On the biaxial strain in the (001) plane required for a chosen volume per atom in HfGeO4 (P-42_1m)

The aim is to find the biaxial strain in the (001) plane that brings the volume per atom of HfGeO4 (P-42_1m) to 10.96 Å³ with a tolerance of 0.03 Å³. Calculations are carried out at the revTPSS level in VASP 6.6.1. No settings other than -1.2, 0, +1.2 and +2.4 % were included in the calculations.

The search begins at 0 %, where the value is 11.11 Å³.

The result to date is too high. It is established that stretching a crystal usually gives it more volume, so the search continues with -1.2 %, for which a value of 10.94 Å³ is obtained.

The target is reproduced within the tolerance, and the search terminates at this point.

Interpolating between the calculated points, the target of 10.96 Å³ itself would be attained at about -1.06 %.